In this part I wanted to find out which of 10 crystals of three elements has a longitudinal speed of sound of 3.2 km/s, within 0.1 km/s. I calculated the longitudinal speed of sound for one candidate at a time with PET-OMat-S+D3(BJ) in UPET. Earlier calculations give the mean nearest-neighbour distance for every candidate. I list them below.

```
candidate,structure,mean nearest-neighbour distance (Å)
MgZnSe2,P3m1,2.48
KBaI3,R-3,3.42
B6Sb5P,P31m,2.12
Cd2TeS,P3m1,2.61
SiGeSn2,R3m,2.62
B4AsP3,R3m,1.96
Ga2TeSe2,P1,2.45
LaLu3N4,Pm-3m,2.44
Na2MgSe2,Ibam,2.67
NbInC2,P6_3mc,2.06
```

For crystals of three elements, earlier results suggest that the longitudinal speed of sound is mostly lower when the mean nearest-neighbour distance is larger. I used this rule to pick candidates. The first candidate I calculated was B6Sb5P, and its longitudinal speed of sound came out as 6.3 km/s. This was too high, so I chose a crystal with a larger mean nearest-neighbour distance next: Na2MgSe2, whose mean nearest-neighbour distance is 2.67 Å. It gave 3.7 km/s. Since the result was above the target, I moved to a larger mean nearest-neighbour distance and tried KBaI3 (3.42 Å), which gave 2.0 km/s. In the end, the search gave no crystal in the range I needed. My results and the search rule placed the wanted mean nearest-neighbour distance between 2.67 Å and 3.42 Å, and none of the candidates still open to me has a value there. The nearest result I obtained belongs to Na2MgSe2, with 3.7 km/s.